The question is this. At what biaxial strain in the (001) plane does the minimum direct gap of ZrHfO4 (Pc) reach 5.59 eV, within 0.02 eV? We answer it with HSE06@PBE calculations in GPAW 26.7.0. Structural relaxation was done first, with PBE, not with the method used for the values here. The available settings are -3, -1.5, 0, +1.5 and +3 %. No others can be run.

Run one, at -1.5 %, returns 5.87 eV. That is too high. A second point is needed to see the trend. At -3 % the value is 6.05 eV. Fit a straight line to the last two points. It meets the target at about +0.8 %. So the next run is at +1.5 %, the nearest setting, and gives 5.67 eV. On a straight line through the last two results, the target lies at about +2.4 %. At +3 %, the nearest available setting, we get 5.60 eV. The target is met, so the search finishes.